We search 13 crystals that contain gallium for an estimated Vickers hardness of 11.9 GPa, allowing a tolerance of 0.3 GPa. Each candidate is treated individually with UPET 0.3.1 at the PET-MAD-S 1.6 level. For each candidate, the formation energy has been determined in earlier calculations. These values are collected below.

| candidate | structure | formation energy (eV/atom) |
|---|---|---|
| Al3Ga5P4N4 | P1 | -0.585 |
| GaIn2As2P | Cm | -0.397 |
| AlGa3In4N8 | P-4 | -0.472 |
| Ga3InSb4 | P-4m2 | -0.225 |
| GaInSbAs | P3m1 | -0.304 |
| GaIn4Sb5 | Cm | -0.231 |
| AlGa4Sb5 | I-4m2 | -0.241 |
| Ga3AsPN | Imm2 | -0.303 |
| GaIn6As5P2 | R3m | -0.374 |
| AlGaIn2Sb4 | R3m | -0.225 |
| Al2GaBAs4 | P-42m | -0.311 |
| Ga2In4Sb3AsP2 | P1 | -0.282 |
| Ga3InSb4 | P-43m | -0.222 |

Within crystals that contain gallium, a higher formation energy has mostly been found together with a lower estimated Vickers hardness in previous results, and this observation informs which candidate is examined next. Calculation of the estimated Vickers hardness of Al2GaBAs4, the first candidate, gives 8.1 GPa. The result being too low, the search proceeds to AlGa3In4N8, whose formation energy of -0.472 eV/atom is lower. It returns 12.1 GPa. With this result, the desired crystal has been found after two runs in total.